**Finding the biaxial strain in the (010) plane that gives ScInO3 (C2/m) a chosen density**

This section searches for the biaxial strain in the (010) plane that gives ScInO3 (C2/m) a density of 5.14 g/cm³, within 0.01 g/cm³, using PBE in VASP 6.6.1. Calculations are available only at the following settings: 0, +1, +2 and +3 %.

The search begins with a run at +1 %, which gives 5.21 g/cm³. So far the result is too high, and stretching a crystal usually lowers its density. The search therefore moves to +3 %, on the side that corrects this, and obtains 5.07 g/cm³. The linear estimate from the last two runs is about +2.0 %, so the next run is at +2 %, the nearest available setting. It gives 5.14 g/cm³. That is close enough to 5.14 g/cm³ to fall within the tolerance, and the search stops after three runs.